**Setting the mean nearest-neighbour distance of Zn2CdHgSe4 (P3m1) by adjusting the biaxial strain in the (0001) plane**

I want the biaxial strain in the (0001) plane at which Zn2CdHgSe4 (P3m1) has a mean nearest-neighbour distance of 2.5348 Å, to within 0.0009 Å. To find it, I run PBEsol calculations in SIESTA. I can only carry out calculations at 0, +1, +2 and +3 % and at no other setting.

At 0 % I obtain 2.5292 Å.

+1 % is the next setting I try, because the value is too low and stretching a crystal usually moves its atoms apart. It yields 2.5348 Å.

This is within the tolerance, so the search ends here after two runs.